The exercise asked which of 14 crystals that contain tellurium had an effective electron mass of 0.104 mₑ, within 0.010 mₑ. The effective electron mass was calculated with PBEsol in VASP, one candidate at a time.

From earlier calculations, the minimum direct gap was available for all candidates, as shown here.

| candidate | structure | minimum direct gap (eV) |
|---|---|---|
| KInTe2 | I4/mcm | 1.14 |
| Cd4Pb2Te3Se3 | P3m1 | 0.42 |
| In6TeO12 | R-3 | 1.16 |
| ZnCd3TeSe3 | P3m1 | 0.48 |
| Zn3Cd3Te5Se | Cm | 0.31 |
| GaCd2AgTe4 | I-42m | 0.44 |
| MgPbTeSe | P3m1 | 1.36 |
| NaAl2AgTe4 | I-4 | 1.44 |
| Zn4CdTe5 | R3m | 0.89 |
| MgCd5Te4Se2 | P3m1 | 0.42 |
| Mg4TeSe2S | Pmm2 | 1.90 |
| K2TeCl6 | P2_1/c | 2.91 |
| HgPb3Te4 | R3m | 0.63 |
| ZnAg2SiTe4 | I-4 | 0.59 |

The choice was guided by earlier results for crystals that contain tellurium: among them, a larger minimum direct gap mostly came with a larger effective electron mass.

The search started with MgCd5Te4Se2. Its effective electron mass was 0.072 mₑ. The last value fell short of the target, so ZnCd3TeSe3, with its larger minimum direct gap of 0.48 eV, was calculated next, giving 0.060 mₑ. The result for ZnCd3TeSe3 moved away from the target, against the rule of thumb, so minimum direct gap was not all that counted. The search went on. Since the value was below the target, the search moved to a larger minimum direct gap with ZnAg2SiTe4, at 0.59 eV, which gave 0.069 mₑ. Since the value was below the target, the search moved to a larger minimum direct gap with HgPb3Te4, at 0.63 eV, which gave 0.107 mₑ. With the value inside the tolerance around the target of 0.104 mₑ, this crystal was the answer, found after four runs.